Sought: the biaxial strain in the (001) plane at which the density of WMoSi4 (C2/m) reaches 7.92 g/cm³, within 0.02 g/cm³. This is answered by calculations with PET-OMAD-S in UPET. No settings other than -2, -1, 0, +1 and +2 % are available for runs.

The search begins at −2 %, which gives 8.39 g/cm³.

So far the result is too high. It is known that stretching a crystal usually lowers its density. The next setting was therefore 0 %, which gave 8.14 g/cm³.

A straight line through the last two runs reaches the target at about +1.8 %. The nearest available setting, +2 %, gives 7.91 g/cm³.

This is within the tolerance of the target, and the search ends.